For CsF (rock salt) I look for the biaxial strain in the (001) plane that brings the volume per atom to 28.292 Å³, give or take 0.090 Å³, using PBEsol in VASP. The settings available to me are 0, +1.5, +3 and +4.5 %, and no others.

Run 1, at 0 %, gives 26.430 Å³. The value so far is too low. Since stretching a crystal usually gives it more volume, I moved to +1.5 %, which gives 27.024 Å³. A straight line through the last two runs reaches the target at about +4.7 %. The nearest available setting is +4.5 %, which gives 28.246 Å³. This is close enough to 28.292 Å³, and the search ends.